Find one of 14 crystals of three elements whose mean nearest-neighbour distance is 1.881 Å, within 0.040 Å. You compute the candidates one after another using PBEsol in CP2K 2026.2.

The table below lists the mean atomic mass of every candidate, which is already known.

```
candidate         mean atomic mass (u)
Ba2HfO4 (I4/mmm)                  73.9
ZrTi7N8 (P2/m)                    33.6
Ca2AuC (Cmcm)                     72.3
Pb4SeS3 (Pmmm)                   125.5
Sc2Ti2O7 (C2/m)                   27.1
NiPdGe2 (Pmn2_1)                  77.6
Sc3SnC (Pm-3m)                    53.1
BaCuO2 (Cmcm)                     58.2
TiNbC (R3m)                       50.9
IrRu3O8 (Cmmm)                    52.0
Rb3NbSe4 (I-42m)                  83.1
Hf2SiN4 (Pm)                      63.0
CsLuSe2 (R-3m)                   116.5
Sr4P2O (I4/mmm)                   61.2
```

Past results for crystals of three elements guide the search. In these crystals a higher mean atomic mass mostly means a larger mean nearest-neighbour distance.

Sc3SnC comes first, with a mean nearest-neighbour distance of 2.436 Å.

The result lies above the target. You move to a lower mean atomic mass and pick Sc2Ti2O7 (27.1 u), which yields 1.874 Å.

The value is close enough to 1.881 Å, so this crystal is the answer.